Searching single layers for a chosen electron affinity

We looked among 11 single layers for one whose electron affinity came to 4.51 eV, within 0.05 eV, calculating one candidate after another with vdW-DF2 in SIESTA 5.4.2. The atomic positions and cells came from an earlier relaxation with PBEsol.

The band gap of the candidates had been calculated before, and the values appear in the table below.

```json
[
  {"candidate": "As2Se3", "band gap (eV)": 1.4},
  {"candidate": "As2S3", "band gap (eV)": 2.0},
  {"candidate": "ZrHf3S12", "band gap (eV)": 1.2},
  {"candidate": "Zr3HfS12", "band gap (eV)": 1.2},
  {"candidate": "HfS3", "band gap (eV)": 1.2},
  {"candidate": "CrBr3", "band gap (eV)": 1.8},
  {"candidate": "CrIBr2", "band gap (eV)": 1.5},
  {"candidate": "As2O3", "band gap (eV)": 4.3},
  {"candidate": "CrI3", "band gap (eV)": 1.3},
  {"candidate": "ZrS3", "band gap (eV)": 1.2},
  {"candidate": "ZrHfS6", "band gap (eV)": 1.2}
]
```

For single layers, earlier results suggested that a larger band gap usually meant a smaller electron affinity, so the search followed that lead.

The calculation for Zr3HfS12, the first candidate, gave 5.07 eV. Since the value was above the target, CrBr3 was tried next, with a larger band gap of 1.8 eV. The result was 4.55 eV. With that result, the search had found its crystal after two runs.